Picking out one of the films that contain selenium by its electron affinity

Our goal is an electron affinity of 4.6 eV, within 0.1 eV, among 12 films that contain selenium. We compute the electron affinity of one candidate after another with PBE in VASP 6.6.1. The next table collects the band gap for each candidate, as found in earlier calculations.

| candidate | crystal structure | film | band gap (eV) |
|---|---|---|---|
| Hg2TeSe(11-20) | R3m | 4.6 Å | 1.17 |
| NaGaSe2(101) | I4/mcm | 9.9 Å | 1.90 |
| PbSe(110) | rock salt | 15.4 Å | 0.27 |
| RbLuSe2(11-20) | R-3m | 6.2 Å | 1.50 |
| Sn2SeS(11-20) | R-3m | 4.2 Å | 1.31 |
| NaSbSeS(11-20) | R3m | 4.1 Å | 1.86 |
| CaSeO3(110) | Pnma | 10.3 Å | 4.11 |
| AgSnSe2(11-20) | R-3m | 8.1 Å | 0.37 |
| Zn5Se2S3(11-20) | R3m | 5.9 Å | 2.39 |
| Zn3TeSeS(010) | Cm | 6.1 Å | 1.99 |
| CdPbSeS(10-10) | P6_3mc | 10.7 Å | 1.49 |
| Cd5Te4Se(11-20) | R3m | 9.2 Å | 1.33 |

For films that contain selenium, earlier results link a larger band gap to a smaller electron affinity in most cases. We let this steer the search.

For Hg2TeSe(11-20), our first candidate, the electron affinity is 4.1 eV. The value is too low. Next comes AgSnSe2(11-20), whose band gap of 0.37 eV is smaller, and it gives 4.7 eV. So this is the crystal we want. The search takes two runs in total.